### Adjusting strain along [0001] under uniaxial stress to set the minimum direct gap of PbTiO3 (R3m)

For PbTiO3 (R3m), the strain along [0001] under uniaxial stress giving a minimum direct gap of 2.335 eV, within 0.010 eV, was sought. The runs used PBEsol in Quantum ESPRESSO. Runs were available for -2, -1, 0, +1 and +2 %, and only for these.

The run at 0 % came first and yielded 2.279 eV.
Since the result was too low and a single run gave no direction, a second run followed at −1 %. The result was 2.208 eV.
From the last two runs, a linear estimate placed the target near +0.8 %. Since +1 % was the closest available setting, it was used, giving 2.341 eV.
Since this met the target within the tolerance, the search was complete after three runs.